At which pressure does Ga2AgAu (Heusler) have a density of 11.51 g/cm³? A deviation of up to 0.07 g/cm³ is accepted. The search uses PBE calculations run in VASP. Calculations can be performed at 0, 3, 6 and 12 GPa and at no other setting.

The first run is made at 0 GPa. It gives 10.18 g/cm³. The current value is too low. It is known that pressure raises the density. The next setting is chosen on that basis. The run uses 3 GPa. It gives 10.57 g/cm³. Drawing a straight line through the last two runs puts the target at about 10.2 GPa. The run is made at 12 GPa, as close as possible. It gives 11.49 g/cm³. This value is within the tolerance around the target of 11.51 g/cm³. The search is complete after three runs.